Target: a minimum direct gap of 2.9 eV, within 0.2 eV, among 15 crystals of space group Pm. Each candidate is calculated in turn with G0W0@PBE in VASP 6.6.1. The underlying structures come from a prior relaxation with PBEsol.

Each candidate's mean atomic mass is already available, as listed below.

<table>
<tr><th>candidate</th><th>mean atomic mass (u)</th></tr>
<tr><td>Ga4TeSeS2</td><td>68.7</td></tr>
<tr><td>Ga4SeS3</td><td>56.8</td></tr>
<tr><td>Ga2In2AsP3</td><td>67.1</td></tr>
<tr><td>Y2AlBN4</td><td>34.0</td></tr>
<tr><td>Ga2In2As3P</td><td>78.1</td></tr>
<tr><td>Al2In2SeS3</td><td>57.3</td></tr>
<tr><td>CsNaH2O2</td><td>31.7</td></tr>
<tr><td>Al2GaInN4</td><td>36.8</td></tr>
<tr><td>In4SeS3</td><td>79.3</td></tr>
<tr><td>AlGa2BN4</td><td>29.2</td></tr>
<tr><td>Be3CdO4</td><td>25.4</td></tr>
<tr><td>YMgGaSnN4</td><td>44.7</td></tr>
<tr><td>Zr2HfTiO8</td><td>44.7</td></tr>
<tr><td>Al2GaInAs3P</td><td>61.8</td></tr>
<tr><td>ScAl3O6</td><td>22.2</td></tr>
</table>

For crystals of space group Pm, earlier results show that a higher mean atomic mass mostly goes with a smaller minimum direct gap, and the choice of candidates follows this.

The first candidate is CsNaH2O2, with a minimum direct gap of 5.1 eV. This is too high, so a crystal with a higher mean atomic mass is next: Al2In2SeS3, at 57.3 u. It gives 2.6 eV. The last two results, joined by a straight line, point to a mean atomic mass of about 54.2 u. The nearest candidate left is Ga4SeS3 (56.8 u), which gives 2.9 eV. This is within tolerance of the target, 2.9 eV, so this crystal is the one sought. The search took three runs.